The aim was to find which of 13 crystals of space group P4mm had a density of 2.73 g/cm³, within 0.20 g/cm³. The density was calculated for one candidate at a time with PBE in VASP 6.6.1.

The mean atomic mass was available for all candidates before the search and is shown in the following table.

| candidate | mean atomic mass (u) |
|---|---|
| SiBi2Te5 | 135.51 |
| Sc2GeSe | 60.38 |
| Sr3Zn2H | 65.77 |
| SnPb5O6 | 104.23 |
| Na2H | 15.66 |
| PbB3Sb | 72.28 |
| KNbO3 | 36.00 |
| Cs2Ge3 | 96.74 |
| Si3N2 | 22.45 |
| Ti4H | 38.50 |
| KAl3O | 27.21 |
| Si2Sn5 | 92.82 |
| NiPtSi2 | 77.49 |

For crystals of space group P4mm, earlier results indicated that the density is mostly higher where the mean atomic mass is higher. This was used to pick candidates.

The search started from KNbO3, which gave 4.46 g/cm³. The result was above the target, and the next candidate was chosen with a lower mean atomic mass. This was Na2H (15.66 u), which gave 1.14 g/cm³. A straight line through the last two results put the target at a mean atomic mass of about 25.40 u. Of the crystals left, KAl3O came nearest (27.21 u), and it gave 1.92 g/cm³. The search closed without a result. From the values obtained and the rule that guided the choice of candidates, the mean atomic mass sought lay between 27.21 u and 36.00 u. Of the candidates still untried, none fell between these limits. Among the crystals computed, KAl3O was closest, at 1.92 g/cm³.